What biaxial strain in the (001) plane brings the mean nearest-neighbour distance of AlTlNi6N2 (P4/mmm) to 2.0744 Å? We accept anything within 0.0005 Å and find it with MACE-MPA-0 calculations in MACE 0.3.16. The list of possible settings is short: 0, +0.75, +1.5 and +2.25 %. Nothing outside that list can be run.

We begin at 0 %, which gives 2.0730 Å. The result is too low. It helps to recall that stretching a crystal usually moves its atoms apart. Following that, we try +1.5 %, which gives 2.0782 Å.

The linear estimate from the last two runs is about +0.40 %. We take +0.75 %, the nearest setting we have, which gives 2.0756 Å. So the search ends without a setting that works. The results for 0 % and +0.75 % sit on either side of 2.0744 Å, and each is outside the tolerance. Of the two, +0.75 % comes closest, with 2.0756 Å. Drawing a straight line between them, we would reach the target at roughly +0.40 %.